We look for the biaxial strain in the (0001) plane at which the mean nearest-neighbour distance of In4TeSeS2 (P3m1) equals 2.650 Å, allowing a tolerance of 0.001 Å. The answer comes from calculations with PBE+D3(BJ) in VASP 6.6.1. For this question, results exist at 0, +0.5, +1 and +1.5 % only.

The search starts at +1 %, and the value there is 2.658 Å. Because stretching a crystal usually moves its atoms apart, a result that is too high tells us which side to search on. The next run uses 0 % and gives 2.650 Å. The value of 2.650 Å at 0 % meets the target of 2.650 Å, so the search is complete after two runs.